# SiGeSn2O8 (Pmmm): the biaxial strain in the (001) plane that gives a chosen band gap

For SiGeSn2O8 (Pmmm), the biaxial strain in the (001) plane is sought at which the band gap equals 0.393 eV to within 0.020 eV. The runs use AM05 in SIESTA 5.4.2. Calculations can be done at -1, -0.5, 0, +0.5 and +1 % and at no other setting.

A first calculation at 0 % yields 0.468 eV. This is too high, and one run does not show which way to go, so a second run is made at +1 %. It gives 0.310 eV. A linear estimate from the last two runs puts the target at about +0.47 %. The nearest available setting, +0.5 %, gives 0.390 eV. This is within the tolerance, and the search ends.